For 13 crystals that contain hafnium, the question is which one has a formation energy of −0.42 eV/atom, give or take 0.10 eV/atom. The formation energy of each candidate is calculated in turn with r2SCAN in VASP 6.6.1. For each candidate, the volume per atom is already known from earlier calculations:

```json
[
  {"candidate": "HfVO4 (Pc)", "volume per atom (Å³)": 10.5},
  {"candidate": "HfNb3O8 (C222)", "volume per atom (Å³)": 12.5},
  {"candidate": "Hf2TaNbN4 (P3m1)", "volume per atom (Å³)": 11.1},
  {"candidate": "HfTaSiO6 (Imm2)", "volume per atom (Å³)": 9.7},
  {"candidate": "CaHfN2 (R-3m)", "volume per atom (Å³)": 13.0},
  {"candidate": "ZrHfSi4 (C2/m)", "volume per atom (Å³)": 16.5},
  {"candidate": "HfPbO3 (P4mm)", "volume per atom (Å³)": 14.1},
  {"candidate": "HfNbCN (P3m1)", "volume per atom (Å³)": 11.4},
  {"candidate": "HfTi6TaSi8 (Pmm2)", "volume per atom (Å³)": 15.0},
  {"candidate": "HfNb5C3N3 (Cm)", "volume per atom (Å³)": 11.2},
  {"candidate": "Hf2NbMoO8 (C222)", "volume per atom (Å³)": 13.6},
  {"candidate": "HfTiW2Si4 (Pmm2)", "volume per atom (Å³)": 15.5},
  {"candidate": "Ca3Hf3Sn2C2 (P-4m2)", "volume per atom (Å³)": 20.7}
]
```

Guided by earlier results for crystals that contain hafnium, the search assumes that a larger volume per atom mostly means a higher formation energy.

A first calculation for HfNb3O8 yields a formation energy of −2.96 eV/atom.

That is too low, so a crystal with a larger volume per atom comes next: Ca3Hf3Sn2C2, with 20.7 Å³. It gives −0.43 eV/atom.

This is the crystal that was looked for, so the search ends here.